Task: among 12 crystals that contain selenium, find one with a minimum direct gap of 3.7 eV, within 0.1 eV. Each candidate is calculated in turn with mBEEF in VASP 6.6.1.

The candidates and their known mean atomic mass are listed here.

```
candidate	mean atomic mass (u)
Rb2Se (antifluorite)	83.3
MgSe (P4_2/mnm)	51.6
Ca2SeS (P-4m2)	47.8
CdSe (wurtzite)	95.7
BaNa2SiSe4 (I-42m)	65.9
Mg2SeS (P-4m2)	39.9
KInSe2 (R-3m)	78.0
ZnSe (zinc blende)	72.2
Al4SeCN2 (I-42m)	28.4
LaYSe3 (Pnma)	92.9
MgSe (zinc blende)	51.6
PbSeS (P4/mbm)	106.1
```

For crystals that contain selenium, those with a higher mean atomic mass mostly have a smaller minimum direct gap. This guides the choice.

First candidate: LaYSe3. Result: 2.4 eV. That is too low. So a crystal with a lower mean atomic mass is next: BaNa2SiSe4, with 65.9 u. It gives 3.0 eV. A straight line through the last two results puts the target at a mean atomic mass of about 34.4 u. Of those left, Mg2SeS comes nearest, with 39.9 u. It gives 4.0 eV. From the last two results, a straight line points to a mean atomic mass near 47.7 u. Ca2SeS is nearest among the rest, at 47.8 u. It gives 3.9 eV. This is too high, so we need a higher mean atomic mass. MgSe (P4_2/mnm) has 51.6 u. Its result is 3.8 eV. This crystal matches the target. The search ends.